At which pressure does the volume per atom of CsBr (CsCl type) reach 35.360 Å³, within 0.400 Å³? I answer this question with calculations using r2SCAN in VASP 6.6.1. Calculations are available only at the following settings: 0, 1.5, 3 and 6 GPa.

A first calculation at 0 GPa yields 40.461 Å³.

It is known that pressure lowers the volume per atom. With the current value too high, this points me towards 3 GPa, where the result is 35.326 Å³.

That is close enough to 35.360 Å³, and the search is complete.

An interpolation between the runs puts the setting for exactly 35.360 Å³ at roughly 2.98 GPa.